Question: which of these 11 point defects in crystals that contain aluminium reaches a substitution energy of 1.1 eV, within 0.1 eV? We answer it with PBE in the unnamed plane-wave code, one candidate per run.

For each candidate, the distance to the site's neighbours is known from earlier work. Here are the values.

| candidate | crystal structure | defect | mean distance to neighbours (Å) |
|---|---|---|---|
| AlGaW2B2 | Amm2 | Zn-doped, cell of 30 atoms | 2.329 |
| TiTaAl4 | Amm2 | Nb-doped, cell of 36 atoms | 2.856 |
| Cr4AlCuS8 | F-43m | Co-doped, cell of 28 atoms | 2.320 |
| Al3As2P | Imm2 | Te-doped, cell of 30 atoms | 2.711 |
| Li5Al4 | C2/m | Ge-doped, cell of 72 atoms | 2.934 |
| MnAl2O4 | spinel | Fe-doped, cell of 56 atoms | 1.995 |
| ScAl | CsCl type | In-doped, cell of 32 atoms | 2.982 |
| AlGa3In2As6 | P3m1 | Mg-doped, cell of 48 atoms | 2.586 |
| Mg5Al3 | Amm2 | Zn-doped, cell of 64 atoms | 3.042 |
| Al3BN4 | Cmc2_1 | Ge-doped, cell of 64 atoms | 1.894 |
| Al2InSb3 | Cm | Zn-doped, cell of 24 atoms | 2.677 |

Which candidate comes next? For point defects in crystals that contain aluminium, earlier results help. A larger distance to the site's neighbours there mostly means a lower substitution energy. The first candidate is Zn-doped Mg5Al3. The calculation gives -0.1 eV. The result is too low, so we go to a smaller distance to the site's neighbours. The next candidate is Mg-doped AlGa3In2As6 (distance to the site's neighbours 2.586 Å). We get 0.5 eV. A straight line through the last two results puts the target at a distance to the site's neighbours of about 2.130 Å. Of the crystals left, Fe-doped MnAl2O4 comes nearest, with 1.995 Å. It gives 1.3 eV. The value is above the target. So the next crystal should have a larger distance to the site's neighbours. Co-doped Cr4AlCuS8 has 2.320 Å, and it gives 1.1 eV. The search ends here, after four runs. This is the crystal we looked for.